### Minimum direct gap of ZnSO4 (Pnma) as a function of biaxial strain in the (100) plane

This entry tracks a search over biaxial strain in the (100) plane for ZnSO4 (Pnma). The target is a minimum direct gap of 3.92 eV within 0.01 eV, and each run uses PBE in VASP 6.6.1. Of all possible settings, only -3, -2, -1 and 0 % can be used in a run.

First run at 0 %: 3.85 eV. With the starting run at the edge of the range and its value too low, all remaining candidates lie on one side. Result for -2 %: 3.96 eV.

A straight line through the last two runs reaches the target near -1.3 %. The nearest available setting is -1 %, which gives 3.90 eV. Closing this search with no hit. Best result is 3.90 eV from -1 %. The target, 3.92 eV, falls between the results for the adjacent settings -2 % and -1 %, and a straight line between them would reach it near -1.3 %.